We search 13 crystals that contain tin for an effective electron mass of 0.37 mₑ, within 0.02 mₑ, calculating one candidate at a time with r2SCAN in VASP.

The minimum direct gap of each candidate, known from earlier calculations, is listed below.

| candidate | structure | minimum direct gap (eV) |
|---|---|---|
| Ca2TiSnO6 | P4mm | 3.0 |
| Zn4SiSnO8 | I-4 | 2.4 |
| CsSnBr3 | Pnma | 2.9 |
| BaCaSn2O6 | Amm2 | 2.7 |
| Mg2SiSnAs4 | I-4 | 1.6 |
| HfSnO3 | cubic perovskite | 2.1 |
| Mg2GeSnO6 | C2/m | 3.2 |
| ScTaSn2O6 | Fm-3m | 2.2 |
| Zr2SnPb3O9 | Amm2 | 3.4 |
| TiSnS4 | I-4 | 1.6 |
| ZnCdSnO4 | Pmma | 1.2 |
| HfSnPb2O6 | P4mm | 3.1 |
| CaSnO3 | R-3 | 4.1 |

For crystals that contain tin, earlier results indicate that the effective electron mass is mostly larger where the minimum direct gap is larger. The choice of candidates follows this.

The search begins with HfSnPb2O6. Its effective electron mass is 0.34 mₑ.

Being below the target, this calls for a larger minimum direct gap. Mg2GeSnO6, at 3.2 eV, gives 0.29 mₑ.

The result for Mg2GeSnO6 moved away from the target, against the rule of thumb, so the minimum direct gap is not all that counts. The search continues. Being below the target, this calls for a larger minimum direct gap. Zr2SnPb3O9, at 3.4 eV, gives 0.39 mₑ.

With a result inside the tolerance, this is the crystal sought, found after three runs.